# Selection among crystals that contain gallium by mean nearest-neighbour distance

Which of 11 crystals that contain gallium has a mean nearest-neighbour distance of 2.446 Å, within 0.020 Å? Candidates were calculated one after another with PBE in VASP. The table below lists the known mean atomic mass of each candidate.

| candidate | structure | mean atomic mass (u) |
|---|---|---|
| Al3Ga2SbP4 | Cm | 46.6 |
| ScAl2Ga2In3O12 | R3 | 38.7 |
| LaYAlGaO6 | R3 | 42.1 |
| Ga7As3PN3 | R3m | 56.1 |
| Lu4AlGa3O12 | R3 | 56.4 |
| AlGa2SbP2 | Imm2 | 58.4 |
| GaCoAgSb | Pmn2_1 | 89.6 |
| Sc3AlGa2B2N8 | C2 | 27.2 |
| GaTe | I4/mcm | 98.7 |
| GaTlF4 | I-4m2 | 58.3 |
| AlGa2In2As5 | Cm | 77.1 |

Among crystals that contain gallium, a higher mean atomic mass has mostly gone with a larger mean nearest-neighbour distance in earlier results. The search was guided by this relation.

Starting with GaTe, we obtain a mean nearest-neighbour distance of 2.853 Å. With the value above the target, we turned to AlGa2In2As5, whose mean atomic mass is lower at 77.1 u, giving 2.519 Å. Next, AlGa2SbP2 was chosen for its lower mean atomic mass of 58.4 u, since the previous value was too high. It yields 2.454 Å. Since its value matches the target of 2.446 Å within the tolerance, this crystal is the one that was looked for.